The aim is to find the biaxial strain in the (001) plane at which the volume per atom of Al2Cu (I4/mmm) reaches 14.98 Å³, to within 0.03 Å³. Calculations with MACE-MPA-0 in MACE 0.3.16 are used for this. Runs can be performed only at -1.2, 0, +1.2 and +2.4 %.

The first run, at 0 %, gives 14.60 Å³. +2.4 % is chosen next because the value is too low and stretching a crystal usually gives it more volume. It gives 14.97 Å³. This is within the tolerance, so the search ends.